The question addressed is which biaxial strain in the (0001) plane brings the minimum direct gap of SiC (wurtzite) to 3.67 eV, within 0.02 eV. Answers are obtained from PBE calculations carried out in SIESTA. Within this study, a crystal can be evaluated at 0, +1, +2 and +3 % only.

The search begins at 0 %, where the result is 3.91 eV. The first run used the extreme setting, and the value it gave is too high. Only settings on one side of the range remain, so +2 % is tried next. It gives 3.66 eV.

This value satisfies the tolerance, and the search therefore ends. Exactly 3.67 eV would, by interpolation between the runs, correspond to a setting of about +1.92 %.